I sought the pressure at which the Fermi velocity of InCuO2 (P4mm) comes to 6.05 ×10⁵ m/s with a tolerance of 0.06 ×10⁵ m/s, running revPBE calculations in GPAW 26.7.0 at several settings. The atomic positions and cell shapes are those obtained by an earlier relaxation with PBE. Calculations are available only at the following settings: 0, 2, 4 and 8 GPa.

A first calculation at 0 GPa yields 4.90 ×10⁵ m/s. I began at one end of the range of settings, and the result there was too low. All remaining candidates lie on the opposite side, so the second run uses 2 GPa. It gives 5.22 ×10⁵ m/s. The straight line through the previous two results meets the target near 7.2 GPa. I chose 8 GPa as the closest setting and obtained 6.05 ×10⁵ m/s. This lies within the tolerance of the target, so I end the search here, after three runs.